The question is at which pressure the density of In2Cu3Bi (Amm2) reaches 10.016 g/cm³, within 0.100 g/cm³. Calculations with PBEsol in VASP provide the answer. Calculations are available only at 0, 2.5, 5 and 10 GPa, so the search is confined to these settings.

A first run at 0 GPa produces 9.152 g/cm³.

It is known that pressure raises the density. As the result so far was too low, the search continued with 2.5 GPa, yielding 9.492 g/cm³.

According to a linear estimate from the last two runs, the target lies near 6.4 GPa. At 5 GPa, the nearest setting available, the calculation yields 9.784 g/cm³.

Continuing in the same direction, the calculation at 10 GPa gives 10.283 g/cm³.

No available setting meets the target of 10.016 g/cm³ within the tolerance. It falls between the results of the adjacent settings 5 GPa and 10 GPa, of which 5 GPa comes closest with 9.784 g/cm³. Linear interpolation between them places the target at roughly 7.3 GPa.

A summary of every run described above, listed in chronological order, is provided in the table below.

\begin{tabular}{lr}
\hline
pressure (GPa) & density (g/cm³) \\
\hline
0 & 9.152 \\
2.5 & 9.492 \\
5 & 9.784 \\
10 & 10.283 \\
\hline
\end{tabular}